# Finding the biaxial strain in the (001) plane at which AlGa7As5P3 (Cm) reaches a target strain normal to the plane

The strain normal to the plane of AlGa7As5P3 (Cm) depends on the biaxial strain in the (001) plane. Using PBEsol in Quantum ESPRESSO 7.5, we search for the setting that brings it to 0.5 %, within 0.1 %. Only the settings -1.6, -0.8, +0.8 and +1.6 % can be used in the calculations.

The run at -1.6 % serves as a starting point and gives 1.2 %. It is known that a crystal that is stretched in a plane usually gets thinner across it. With the present value too high, the search therefore continues with -0.8 %, and the result is 0.6 %. This result lies within the tolerance of the target, and the search ends here.